The aim was to find the thickness of a film with (10-11) faces at which the electron affinity of CdTiO3 (R-3) reached 3.290 eV, within 0.006 eV. This was done with r2SCAN calculations in VASP 6.6.1. Runs were possible at 4.3, 8.7, 13 and 17.4 Å and at no intermediate or further settings.

A first run was made at 4.3 Å and gave 3.332 eV. At the outermost setting the value was too high. This left the settings on one side only, and of these 8.7 Å was taken next. It gave 3.290 eV. Since this fell within the tolerance, the search stopped after two runs.